The question was which of 12 crystals that contain copper had a mean nearest-neighbour distance of 1.9524 Å, within 0.0200 Å. We calculated the mean nearest-neighbour distance one candidate at a time, with revTPSS in VASP. For every candidate the mean atomic mass was on hand from the start, listed in the table below.

| candidate | mean atomic mass (u) |
|---|---|
| MgCuAs (P4/nmm) | 54.3 |
| NbCu3S4 (P-43m) | 51.5 |
| TaCu3S4 (P-43m) | 62.5 |
| Cu2O (Pn-3m) | 47.7 |
| CdCu3O4 (Pm) | 45.9 |
| Ga2CuPS2 (I-4m2) | 49.7 |
| AlCu2Pt (P2/m) | 87.3 |
| AlNiCu2 (P2/m) | 53.2 |
| CuI (zinc blende) | 95.2 |
| MnCu3 (Cu3Au type) | 61.4 |
| LaCu5 (P6/mmm) | 76.1 |
| Co2NiCu4Pt (P4mm) | 78.2 |

Earlier results for crystals that contain copper showed that those with a higher mean atomic mass mostly had a larger mean nearest-neighbour distance. We used that to guide the choice.

1. The first candidate was NbCu3S4, and its mean nearest-neighbour distance came out as 2.3396 Å.
2. The value was too high. Next came CdCu3O4, a crystal with a lower mean atomic mass (45.9 u), and it gave 1.9608 Å.

That result met the target, and we were done after two runs.